Here we have 17 cadmium vacancies, and we look for one with a defect formation energy of 2.42 eV, within 0.10 eV. The defect formation energy is calculated for one candidate at a time with MACE-MPA-0 in MACE 0.3.16.

From earlier calculations we already know the outward shift of the neighbours of each candidate. Here they are:

| candidate | crystal structure | defect | mean outward shift of neighbours (Å) |
|---|---|---|---|
| Zn2Cd5Se6S | R3m | Cd vacancy (site 5 of 5), cell of 41 atoms | -0.22 |
| Zn5Cd3Se4S4 | Cm | Cd vacancy (site 3 of 3), cell of 31 atoms | -0.20 |
| Li2CdGeO4 | C222_1 | Cd vacancy, cell of 31 atoms | 0.13 |
| Cd4SeS3 | P3m1 | Cd vacancy (site 1 of 4), cell of 31 atoms | -0.14 |
| ScCd3 | P6_3/mmc | Cd vacancy, cell of 23 atoms | -0.04 |
| Al2CdS4 | spinel | Cd vacancy, cell of 27 atoms | -0.07 |
| MgZn3Cd2O6 | Cm | Cd vacancy (site 1 of 2), cell of 35 atoms | 0.08 |
| Cd2Sn3O8 | C2/m | Cd vacancy, cell of 25 atoms | 0.11 |
| CsCdCl3 | cubic perovskite | Cd vacancy, cell of 39 atoms | 0.20 |
| CdAu3 | Cu3Au type | Cd vacancy, cell of 31 atoms | -0.06 |
| CdSnAsP | R3m | Cd vacancy, cell of 27 atoms | -0.50 |
| ZnCd4Te3S2 | R3m | Cd vacancy (next to 1 S and 3 Te), cell of 29 atoms | -0.27 |
| MgCd | P3m1 | Cd vacancy (site 1 of 3), cell of 23 atoms | -0.04 |
| Sr2Cd5Pt5 | Amm2 | Cd vacancy (next to 2 Cd and 6 Pt), cell of 35 atoms | -0.08 |
| CdTiO3 | Imma | Cd vacancy, cell of 39 atoms | 0.14 |
| MgZnCdTe3 | P3m1 | Cd vacancy, cell of 23 atoms | -0.23 |
| Zn3Cd3SeS5 | P3m1 | Cd vacancy (site 1 of 3), cell of 35 atoms | -0.17 |

We can use a trend seen in earlier results for cadmium vacancies. Those with a larger outward shift of the neighbours mostly have a higher defect formation energy, which tells us where to look.

We begin with the Cd vacancy in Zn3Cd3SeS5, and the result is 3.00 eV. Too high. So we look for a smaller outward shift of the neighbours and choose the Cd vacancy in MgZnCdTe3, at -0.23 Å. Its result is 1.74 eV. The linear estimate from the last two results is an outward shift of the neighbours of about -0.20 Å. Among those left, the Cd vacancy in Zn5Cd3Se4S4 is nearest at -0.20 Å, and its result is 2.41 eV. This crystal matches the target of 2.42 eV, so we are done after three runs.